Tuning the lattice parameter c of GeSnN2 (I-42d) by pressure

Calculations with PBE in CP2K 2026.2 are used to find at which pressure the lattice parameter c of GeSnN2 (I-42d) equals 7.0871 Å, within 0.0400 Å. Calculations are available only at 0, 4, 8 and 16 GPa.

The first run, at 0 GPa, gives 7.5637 Å. The value found up to this point is too high. Pressure usually shortens the lattice parameters, so the search moves to 4 GPa, where the result is 7.2930 Å. A linear estimate from the two latest runs gives about 7.0 GPa. Running at 8 GPa, the closest available setting, yields 7.0766 Å. The result is within the tolerance, and with that the search is complete after three runs.